### A crystal with a set Fermi velocity among crystals with the zinc-blende structure

Which of 12 crystals with the zinc-blende structure has a Fermi velocity of 6.21 ×10⁵ m/s, within 0.20 ×10⁵ m/s? The Fermi velocity is calculated with PBEsol in ABINIT, one candidate at a time. For guidance, the mean atomic mass of each candidate is given here.

```
candidate,mean atomic mass (u)
BiAs,142
MoC,54
TiSb,85
GePb,140
TaGe,127
MnN,34
CoSi,44
TaC,96
LiO,11
TaN,97
NbC,52
VN,32
```

Within crystals with the zinc-blende structure, earlier results indicate that the Fermi velocity is mostly higher where the mean atomic mass is higher. This guides which candidate comes next. First calculated is MnN: 1.43 ×10⁵ m/s. This is too low, so the next candidate has a higher mean atomic mass: TaGe, at 127 u. It gives 3.83 ×10⁵ m/s. Below the target. Next is BiAs, whose mean atomic mass is higher at 142 u, giving 6.08 ×10⁵ m/s. That matches the target of 6.21 ×10⁵ m/s, so this is the crystal sought. The search ends after three runs.